The question is at which strain along [100] under uniaxial stress the density of Au7Pd (Cmmm) reaches 18.656 g/cm³, within 0.006 g/cm³. Calculations with PET-OMAD-S in UPET 0.3.1 answer it. Only the settings -3, -2, -1 and 0 % are available for runs.

At 0 %, the first run gives 18.577 g/cm³. Status: the value is too low. Known relation: stretching a crystal usually lowers its density. Next setting: -1 %. Result: 18.605 g/cm³. By a straight line through the last two points, the target lies near -2.8 %. -3 % is the nearest setting available. It yields 18.667 g/cm³. The target is bracketed by -3 % and -1 %. A run at -2 % follows. It gives 18.635 g/cm³. Between -3 % and -2 % there is no further setting. Their results enclose the target of 18.656 g/cm³. Each result is outside the tolerance. The nearest is -3 %. It gives 18.667 g/cm³. The target would be reached at about -2.7 % on a straight line.